Calculations with PBE in GPAW determine the shear strain between [11-20] and [1-100] at which the minimum direct gap of Ag6BiSbSe6 (R3) comes to 1.068 eV, within 0.007 eV. Calculations are available only at 0, +1.5, +3 and +4.5 %.

A first run at 0 % yields 1.206 eV.

Since the first run, at an extreme setting, came out too high, only the settings on one side remain. Setting +1.5 % follows and gives 1.205 eV.

The change went the right way but not far enough. At +3 %, further on, the result is 1.198 eV.

Not far enough yet. Continuing to +4.5 % gives 1.064 eV.

The target 1.068 eV is met within the tolerance, which ends the search after four runs.

Between the runs, interpolation gives 1.068 eV at about +4.46 %.